### Setting the uniaxial stress of Zn2Pb4Te5Se (Pm) by adjusting the strain along [100] under uniaxial stress

Using PET-OMat-S in UPET, we look for the strain along [100] under uniaxial stress that brings the uniaxial stress of Zn2Pb4Te5Se (Pm) to -0.117 GPa, within 0.020 GPa. The set of possible runs is fixed: -1, -0.5, +0.5 and +1 %.

The search begins with a run at -0.5 %, giving -0.087 GPa.

The current value is too high. It is known that more stretching needs more tensile stress, so -1 % is the sensible next step. The run at -1 % gives -0.165 GPa.

The search ends without a match. -1 % and -0.5 % are adjacent settings whose results bracket -0.117 GPa, yet both fall outside the tolerance. -0.5 % comes closest, giving -0.087 GPa. Interpolating linearly between them puts the target at roughly -0.69 %.